You wanted to know what pressure brings the lattice parameter a of Fe3O4 (Fd-3m) to 8.2364 Å, give or take 0.0060 Å. I ran PBEsol calculations in VASP 6.6.1 to find out. The set-up only allows runs at 0, 2, 4, 6 and 8 GPa, so I can't check any intermediate values.

A first calculation at 8 GPa came out at 8.1560 Å. Because pressure usually shortens the lattice parameters, a value that is too low tells you which side of the range to search. I therefore went to 4 GPa and got 8.2101 Å.

Fitting a straight line to the last two runs points to about 2.1 GPa. The run at 2 GPa, as close to that as the settings allow, gave 8.2380 Å. That falls within the tolerance, so no further runs were needed.